# Matching a set electron affinity within a group of films that contain phosphorus

There are 14 films that contain phosphorus to choose from. We look for one with an electron affinity of 4.033 eV, within 0.050 eV. The electron affinity is calculated with PBE in GPAW 26.7.0, one candidate at a time.

Earlier calculations give the mean nearest-neighbour distance of every candidate. These values are listed below.

| candidate | crystal structure | film | mean nearest-neighbour distance (Å) |
|---|---|---|---|
| YInP2(11-20) | R-3m | 8.0 Å | 2.62 |
| Zn2Si2BiAsP2(11-20) | – | 8 Å, Bi at the surface | 2.38 |
| Al2In2BP5(010) | Cm | 7.7 Å | 2.24 |
| CuP2(001) | P2_1/c | 13.9 Å | 2.23 |
| InP(110) | zinc blende | 10.5 Å | 2.56 |
| GaAlP2(11-20) | P3m1 | 5.8 Å | 2.36 |
| In3SbAsP(010) | Cm | 8.9 Å | 2.63 |
| BeGeAsP(11-20) | R3m | 7.6 Å | 2.23 |
| Al2InAs2P(100) | Imm2 | 6.1 Å | 2.46 |
| In2SbP(11-20) | – | 9 Å, Sb at the surface | 2.64 |
| NaSrP(10-10) | P-62m | 6.7 Å | 2.90 |
| AlIn2P3(11-20) | P3m1 | 6.2 Å | 2.45 |
| Al3B2P5(100) | Imm2 | 5.4 Å | 2.12 |
| Ta2AsP(010) | Imm2 | 3.4 Å | 2.47 |

Among films that contain phosphorus, a larger mean nearest-neighbour distance mostly goes with a smaller electron affinity. This is known from earlier results. It guides the choice of candidates.

1. The first calculation is for BeGeAsP(11-20). It gives 4.766 eV.
2. The result is above the target. The next candidate should have a larger mean nearest-neighbour distance. We take AlIn2P3(11-20), whose mean nearest-neighbour distance is 2.45 Å. It gives 4.675 eV.
3. We are above the target. Next is In2SbP(11-20), with a larger mean nearest-neighbour distance of 2.64 Å. Its result is 4.009 eV.

The tolerance is met. We have found the crystal we were looking for.